### Screening of crystals of space group Cm by band gap

Which of 14 crystals of space group Cm has a band gap of 1.08 eV, within 0.10 eV? The band gap is calculated with GLLB-SC in GPAW for one candidate at a time. Structural relaxation preceded these calculations and was performed with PBE. The table below lists each candidate together with its mean atomic mass, which is known beforehand.

| candidate | mean atomic mass (u) |
|---|---|
| MgBeCd2Te4 | 96 |
| Si4Ge5Sn | 59 |
| GeSnS2 | 64 |
| B3SbAs2 | 51 |
| Al3GaIn2As6 | 69 |
| Zn2Cd4Te3Se3 | 100 |
| ScAl2GaN4 | 28 |
| SiGe2PbTe5 | 113 |
| Al3Ga2InN6 | 35 |
| Ga2B3P2N3 | 28 |
| Al3In2As3P2 | 60 |
| Sb4Te5Se | 120 |
| Zn2CdSe3 | 80 |
| AlGa7N8 | 39 |

For crystals of space group Cm, earlier results indicate that the mean atomic mass and the band gap mostly move in opposite directions: a higher mean atomic mass tends to accompany a smaller value of band gap. The choice of candidates follows this.

The first candidate is Sb4Te5Se, with a band gap of 0.60 eV.

Too low a value calls for a lower mean atomic mass, so SiGe2PbTe5 (113 u) follows. It gives 0.26 eV.

The value for SiGe2PbTe5 departs from the expected trend and moves away from the target. This shows that the mean atomic mass is not the sole influence. The search continues. To raise the value, the next candidate is MgBeCd2Te4, with a lower mean atomic mass of 96 u. Its result is 2.27 eV.

A straight line through the previous two results reaches the target at a mean atomic mass of about 106 u. Calculating Zn2Cd4Te3Se3, the closest remaining candidate at 100 u, gives 1.09 eV.

With this result the search for a crystal matching 1.08 eV is complete.